The task is to set the strain along [111] under uniaxial stress so that the uniaxial stress of AlFeNiRu (F-43m) is -2.29 GPa, give or take 0.50 GPa. We use PBE calculations in VASP. The runs are limited to -1.6, -0.8, +0.8 and +1.6 %.

We start at +1.6 %. The result is 4.43 GPa.

The result was too high, so the setting had to change. From physics, more stretching needs more tensile stress. This points to -0.8 %, which gave -2.49 GPa.

This is within the tolerance, and the search is finished.

By interpolation between the runs, the exact target of -2.29 GPa lies at about -0.731 %.